One of 15 crystals of space group R-3m that contain chlorine is to be identified whose band gap comes to 1.4 eV, within 0.2 eV. The candidates are calculated in turn with r2SCAN in the unnamed code.

Known values of the mean atomic mass for the candidates are as follows.

| candidate | mean atomic mass (u) |
|---|---|
| Ag2HCl | 63.05 |
| Li2HCl | 12.58 |
| Cd2AsCl | 83.80 |
| Na2HCl | 20.61 |
| Li5NCl2 | 14.95 |
| Cs2WBr3Cl3 | 88.41 |
| Cd2SbCl | 95.51 |
| Cd2BiCl | 117.31 |
| Cs4TiGeCl12 | 59.86 |
| NaLiCl2 | 25.21 |
| LiAuCl2 | 68.70 |
| Li2BrCl | 32.31 |
| Cs4GeSnCl12 | 63.80 |
| SrNiCl6 | 44.88 |
| Cs4HfGeCl12 | 67.12 |

Within crystals of space group R-3m that contain chlorine, those with a higher mean atomic mass have in earlier results mostly shown a smaller band gap. The next candidate is chosen with this in mind.

1. Li2BrCl is calculated first and gives 5.9 eV.
2. The result exceeds the target. The next candidate is therefore Cd2SbCl, whose mean atomic mass is higher at 95.51 u. Its result is 0.0 eV.
3. By a linear estimate, the target corresponds to a mean atomic mass of about 80.51 u. The candidate nearest to this, Cd2AsCl at 83.80 u, yields 0.0 eV.
4. The result falls short of the target. The next candidate is therefore Cs4GeSnCl12, whose mean atomic mass is lower at 63.80 u. Its result is 2.8 eV.
5. A straight line through the last two results places the target at a mean atomic mass of about 73.80 u. Of the remaining candidates, LiAuCl2 comes nearest (68.70 u), and it gives 1.3 eV.

Since this crystal matches the target of 1.4 eV, the search concludes with it.